The search covers 12 crystals that contain gallium for a Young's modulus of 52 GPa ± 6 GPa. Each candidate is calculated separately with MACE-MPA-0 in MACE. For each candidate, the formation energy is available from earlier calculations. The values are as follows.

```
candidate           formation energy (eV/atom)
ScGa4InN6 (P3m1)                        -0.570
TaGaNi3Cu3 (Pmmm)                       -0.096
AlGa7Sb2P6 (Pm)                         -0.329
GaN (zinc blende)                       -0.523
AlGaIn2P4 (P-42m)                       -0.366
Al2GaIn4BSb8 (Cm)                        0.004
Al3Ga3As2P4 (Cm)                        -0.488
GaInCu2O4 (P-6m2)                       -1.329
YScGaN3 (P3m1)                          -1.176
GaAgHg2Te4 (I-42m)                      -0.254
AlGaIn6P8 (Pm)                          -0.280
Ga2In3Sb4As (R3m)                       -0.121
```

Among crystals that contain gallium, a higher formation energy has mostly gone with a lower Young's modulus in earlier results. The search uses this to choose candidates. Candidate one, AlGaIn6P8, yields 81 GPa. To bring the value down, TaGaNi3Cu3 (formation energy -0.096 eV/atom, so higher) is tried: 150 GPa. The result for TaGaNi3Cu3 moved away from the target, against the rule of thumb. Formation energy is not the only factor. Al2GaIn4BSb8 follows, chosen for its higher formation energy of 0.004 eV/atom. Result: 49 GPa. The result lies within the tolerance, so the search stops at this crystal.